Calculations with PBE+D3(BJ) in VASP 6.6.1 are used to locate the number of layers at which the band gap of WSeS (P6_3mc) reaches 0.411 eV to within 0.090 eV. Runs are limited to 1, 2, 3 and 4 layers, and no intermediate settings are available.

The first run, at 2 layers, gives 1.027 eV.

Because this is above the target and one run cannot show the trend, a second run at 3 layers is needed. It yields 0.399 eV. This agrees with the target of 0.411 eV within the tolerance, and the search ends after two runs.